## The band gap of SiGeO4 (Fmmm) as a function of pressure

The study seeks the pressure at which SiGeO4 (Fmmm) has a band gap of 7.806 eV, within 0.060 eV. We run GLLB-SC in GPAW 26.7.0 to find it. The crystal structures stem from an earlier r2SCAN relaxation. Runs are available at 0, 4, 8, 12 and 16 GPa and at no other setting.

We start at 0 GPa and obtain 7.282 eV. The opening run at the edge of the range returns a value below the target. That leaves settings on one side only, and 8 GPa comes next, with a result of 8.175 eV. From the last two runs, a linear estimate puts the target at about 4.7 GPa. The run at 4 GPa, the nearest available setting, returns 7.771 eV. This is within the tolerance, so the search ends.